### Finding the strain along [1-100] under uniaxial stress that gives BiSbS3 (R3m) a chosen volume per atom

For BiSbS3 (R3m), we look for the strain along [1-100] under uniaxial stress at which the volume per atom comes to 25.138 Å³, within 0.020 Å³. Each run is a calculation with vdW-DF-cx in SIESTA 5.4.2. Calculations are available only at the following settings: -3, -1.5, 0, +1.5 and +3 %.

Our starting point is 0 %, which gives 24.905 Å³. The value so far is too low. Since stretching a crystal usually gives it more volume, the next setting should lie on the side this indicates, so we try +1.5 %. It gives 25.016 Å³. If we draw a straight line through the last two results, it meets the target near +3.1 %. We run at +3 %, the closest setting available, and obtain 25.125 Å³. This is within the tolerance of the target, so the search ends here.